Task: among 12 crystals of space group R3, find one with a formation energy of -2.0636 eV/atom, within 0.0900 eV/atom. Each candidate is calculated in turn with r2SCAN in VASP.

Each candidate has a known mean nearest-neighbour distance from earlier calculations. See the table.

```
candidate      mean nearest-neighbour distance (Å)
MgBe4Au3                                      2.42
YTiAl2O6                                      1.95
CuPdSn2                                       2.64
Fe3TeO6                                       1.99
Zn2SiSnO6                                     1.86
Fe3SO6                                        1.75
CaCdSn2O6                                     2.10
Fe3SeO6                                       1.88
Ti3Ag2P6TeO24                                 1.63
K6NbAsSe8                                     2.72
Ga7As6P                                       2.42
Nb3MoO6                                       2.09
```

The rule for crystals of space group R3 is simple. A larger mean nearest-neighbour distance mostly comes with a higher formation energy. So mean nearest-neighbour distance guides the search.

The first candidate is YTiAl2O6. Its formation energy comes out as -3.3438 eV/atom. That is too low. So a crystal with a larger mean nearest-neighbour distance is next: MgBe4Au3, with 2.42 Å. It gives -0.1149 eV/atom. The last two results give a straight line. The target lies at a mean nearest-neighbour distance of about 2.14 Å. Of the candidates left, CaCdSn2O6 is closest (2.10 Å). It gives -2.0957 eV/atom. This is the crystal we were looking for.